The task is to find, among 15 crystals of four elements, one whose Debye temperature is 293.7 K to within 10.0 K. Each candidate is calculated separately with MACE-MPA-0 in MACE.

For each candidate the volume per atom is already known from earlier calculations:

```
candidate,volume per atom (Å³)
NaLi3Cu4O4 (Imm2),13.083
LaScB2O6 (R-3),12.047
Ga4SiGeS2 (I-4),22.260
Hf8B3NO4 (R-3m),12.699
Si3Ge2Sn2C3 (P3m1),17.141
Ba3ZrRu2O9 (P4/mmm),14.140
ScInSi2O7 (C2/c),12.171
CaZn2SbAs (P3m1),23.875
CaZnCd2O4 (P-42m),15.960
ScAlGa2O6 (P1),11.173
ZnCdSn2O6 (Cm),13.580
MgZn2TeS2 (Imm2),24.303
CaTiSO2 (P4/mmm),14.831
ZrAl2PbO6 (P4/mmm),10.551
TaNbAl2O8 (Cm),12.366
```

Among crystals of four elements, a larger volume per atom mostly goes with a lower Debye temperature, according to earlier results. We use this to choose the next candidate.

We begin with MgZn2TeS2. Its Debye temperature comes out as 253.1 K.

The result is below the target. We therefore turn to a crystal with a smaller volume per atom, namely Ga4SiGeS2 (22.260 Å³), and obtain 292.5 K.

This is the crystal we were looking for, so the search ends here.